### Finding the biaxial strain in the (0001) plane that gives B6O (R-3m) a chosen isotopically pure lattice thermal conductivity at 300 K

At which biaxial strain in the (0001) plane does B6O (R-3m) have an isotopically pure lattice thermal conductivity at 300 K of 300.7 W/(m K), within 2.0 W/(m K)? Calculations with PBEsol in VASP provide the answer. We cannot choose the setting freely, because runs are possible only at -3, -2, -1 and 0 %.

Our first run is at 0 %. It gives 277.3 W/(m K). Since the first run, made at the end of the range, gave a value that was too low, every setting that could raise it lies on the same side. We take −2 % next and find 315.2 W/(m K). Drawing a straight line through the last two results, we expect the target near −1.2 %. We run the closest available setting, −1 %, and obtain 299.4 W/(m K). With this value inside the tolerance, the search is complete after three runs.